The volume per atom of InAs (zinc blende) is to be brought to 29.57 Å³, within 0.02 Å³, by choosing the strain along [110] under uniaxial stress. Each run is a PET-OMat-S calculation in UPET. The runs are restricted to -2.25, -1.5, -0.75 and 0 %, and no other settings are available.

At -1.5 % the result is 29.46 Å³.

The value so far is too low. Since stretching a crystal usually gives it more volume, the next setting to try is -0.75 %, which gives 29.57 Å³.

This is within the tolerance of the target, so the search ends here.